For SnPb4Te5 (C2/m), the mean nearest-neighbour distance depends on the share of Te replaced by S. Runs with PBEsol in SIESTA 5.4.2 find the share of Te replaced by S that gives 3.082 Å, within 0.010 Å. Only the settings 0, 20, 60, 80 and 100 % can be computed.

The first run, at 60 %, gives 2.982 Å.

This is too low. The direction is not yet known, so a second run is made at 20 %. It gives 3.077 Å.

This is within the tolerance. The search ends.